**Finding the pressure for a target lattice parameter c in Zr2HfO6 (P-3m1)**

This run series determines the pressure at which the lattice parameter c of Zr2HfO6 (P-3m1) reaches 8.763 Å, within 0.006 Å. Each run is a MACE-MPA-0 calculation in MACE. The available settings are limited to 0, 2.5, 5, 7.5 and 10 GPa.

The first run is at 0 GPa. It gives 8.875 Å. The current value is too high. It is known that pressure usually shortens the lattice parameters. The search therefore moves to 2.5 GPa, which gives 8.845 Å.

A linear estimate from the last two runs puts the target near 9.3 GPa. The closest setting that can be used is 10 GPa. It gives 8.762 Å. The run at 10 GPa gives 8.762 Å. This meets the target of 8.763 Å. The search took three runs.